## Finding the biaxial strain in the (001) plane that gives CoNi3Pt2Si6 (P4mm) the desired density

At which biaxial strain in the (001) plane does the density of CoNi3Pt2Si6 (P4mm) come to 8.784 g/cm³, within 0.007 g/cm³? The question was answered with SevenNet-l3i5 calculations carried out in SevenNet. Runs are available at -0.5, 0, +0.5 and +1 % and at no other settings, which means the setting in question can only be one of these.

The initial run is made at +0.5 % and gives 8.731 g/cm³. It is known that stretching a crystal usually lowers its density. With the current value too low, this pointed the search toward -0.5 %, and the run there gave 8.824 g/cm³.

A straight line through the last two runs reaches the target at about -0.07 %, so the nearest available setting, 0 %, is taken next and gives 8.779 g/cm³. This lies within the tolerance, so the search ends here after three runs.